Calculations with PET-MAD-S 1.6 in UPET are used to find at which biaxial strain in its plane the mean nearest-neighbour distance of WMoSe4 (single layer) equals 2.5134 Å, within 0.0010 Å. Calculations are available only at -2, -1, 0, +1 and +2 %.

Starting at 0 %, the result is 2.5272 Å. The value found up to this point is too high. Stretching a crystal usually moves its atoms apart, so the search moves to -2 %, where the result is 2.5132 Å. The target is reached within the tolerance, and the search finishes here. To hit exactly 2.5134 Å, interpolation between the runs suggests a setting of about -1.97 %.